We search for the strain along [001] under uniaxial stress that brings the density of GaAs (zinc blende) to 5.126 g/cm³ ± 0.005 g/cm³. All runs use WC in GPAW. The available settings are 0, +1.5, +3 and +4.5 %. No other settings can be run.

First run: 0 %, giving 5.217 g/cm³.

So far the value is too high. We know that stretching a crystal usually lowers its density. The search therefore moves to +1.5 % and obtains 5.188 g/cm³.

Drawing a straight line through the last two results gives about +4.7 %. At +4.5 %, the nearest setting, the result is 5.126 g/cm³.

This is within the tolerance, so the search ends.